Here the question is at which biaxial strain in the (10-10) plane the density of CaSb2O6 (P-31m) comes to 5.013 g/cm³ (within 0.007 g/cm³). Calculations with CHGNet 0.3.0 in the chgnet package provide the answer. Runs are available at 0, +0.8, +1.6 and +2.4 % and at no other settings.

Our first calculation was done at 0 %. It yields 5.062 g/cm³. The value so far is too high. Since stretching a crystal usually lowers its density, the next run moved to +1.6 %, which gave 4.967 g/cm³. Following a straight line through the two most recent runs, we expect the target around +0.83 %. At +0.8 %, the nearest available setting, we obtain 5.013 g/cm³. The result falls within the tolerance, so this setting is the one we keep.